Goal: the pressure where CaCu2O2 (I4_1/amd)'s density comes to 5.433 g/cm³, within 0.050 g/cm³. Calculations are done with PBE in VASP 6.6.1. Runs are possible only at 0, 5, 10, 15 and 20 GPa.

We begin at 0 GPa and get 4.848 g/cm³.

At this point the value is too low. The next setting follows from a known fact: pressure raises the density. So we take 5 GPa. This gives 5.167 g/cm³.

From the last two runs, a straight line puts the target at about 9.2 GPa. The nearest setting is 10 GPa. There we get 5.426 g/cm³.

This meets the target 5.433 g/cm³. No further runs are needed.